Our candidates are 13 crystals of space group Cm. The goal is a band gap of 2.28 eV, within 0.20 eV. Each calculation uses r2SCAN in VASP and covers one crystal. The structures used here come from an earlier relaxation with PBEsol. Here is the mean atomic mass of each candidate. These values are already known.

\begin{tabular}{lr}
\hline
candidate & mean atomic mass (u) \\
\hline
Si5Ge7 & 54 \\
Al2GaBN4 & 24 \\
Cd4Ge4As3P5 & 70 \\
Ge3TeSeS & 76 \\
Ge2BiSbTe5 & 124 \\
Si3Ge3Pb2 & 90 \\
Al2GaB3N6 & 20 \\
Al2InBN4 & 29 \\
In2SbN & 91 \\
Al3Ga2In3P3N5 & 45 \\
ScGa2N3 & 38 \\
Sc3AlGaBN6 & 27 \\
HfGe3O8 & 44 \\
\hline
\end{tabular}

Earlier results give us a rule of thumb for crystals of space group Cm. When the mean atomic mass is higher, the band gap is mostly smaller. This guides which candidate we try.

1. We begin with Si3Ge3Pb2 and get 0.00 eV.
2. That is too low. So next we pick a crystal with a lower mean atomic mass: Al3Ga2In3P3N5, at 45 u. It gives 0.00 eV.
3. The result is too low. We move to a lower mean atomic mass and take Al2GaBN4 (24 u). It gives 3.92 eV.
4. A linear estimate through the last two points gives a mean atomic mass of about 33 u. Among the remaining crystals, Al2InBN4 is nearest (29 u). We get 2.20 eV.

The search is over after four runs: this crystal is the one we were looking for.